At which biaxial strain in its plane does the band gap of ZnPbTe2 (single layer) reach 1.75 eV, within 0.02 eV? We answer this with calculations using GLLB-SC in GPAW 26.7.0. A different method, PBE, was used earlier to relax the crystal structures. The available settings are -0.5, 0, +0.5 and +1 %, and runs can only be done at these values.

Our first run is at 0 %. It gives 1.89 eV.
We are above the target, and one run is not enough to know the direction. So the next run is at −0.5 %, and it gives 2.03 eV.
Following a straight line through the last two runs, the target should be at about +0.50 %. So we try +0.5 %, the nearest available setting, and get 1.74 eV.
We have hit the target of 1.75 eV closely enough, so no more runs are needed. In total the search took three runs.